## Mean nearest-neighbour distance of Zr (hcp) as a function of strain along [11-20] under uniaxial stress

This search looks for the strain along [11-20] under uniaxial stress at which the mean nearest-neighbour distance of Zr (hcp) comes to 3.1558 Å, to within 0.0007 Å. MEAM calculations, run in LAMMPS. The available settings are -1.2, 0, +1.2 and +2.4 %, and no others can be run.

The starting run, at 0 %, yields 3.1696 Å. Result too high, direction unknown. At +1.2 %: 3.1629 Å.

A straight line through the last two runs reaches the target near +2.5 %. Nearest available setting +2.4 % gives 3.1557 Å. That meets the target of 3.1558 Å within tolerance. Search closed after three runs.